The aim is to find, among 14 crystals of space group R3m, a crystal whose elastic constant C33 is 163 GPa within 4 GPa. We use PET-OMAD-S in UPET and calculate one candidate at a time.

The volume per atom of each candidate is known from previous calculations and is given in the table.

```
candidate   volume per atom (Å³)
SnPb4Te4Se                31.919
GaIn4SbAs4                28.311
In5As3P2                  27.080
In3Au2Bi                  24.669
Ga3InSb3N                 24.459
Si3Ge                     20.599
Al8SbAsP6                 21.667
Ge7Pb3                    28.075
BaSiGe                    27.500
LuYBiAs                   26.294
Al3GaAs3P                 22.206
Cd4Te2SeS                 30.152
Zr3HfC3N                  12.374
ScSbSe3                   24.623
```

Earlier results for crystals of space group R3m show that those with a larger volume per atom mostly have a lower elastic constant C33. This guides the choice of candidates. The search begins with SnPb4Te4Se. Its calculated elastic constant C33 is 52 GPa. We need a higher value, so we choose LuYBiAs with its smaller volume per atom of 26.294 Å³. It gives 89 GPa. This is too low, so we go to a crystal with a smaller volume per atom: Al3GaAs3P, whose volume per atom is 22.206 Å³. It gives 136 GPa. From the last two results, a linear estimate suggests a volume per atom of about 19.858 Å³. We take Si3Ge, the nearest remaining crystal at 20.599 Å³, and get 163 GPa. This crystal is the one we were looking for.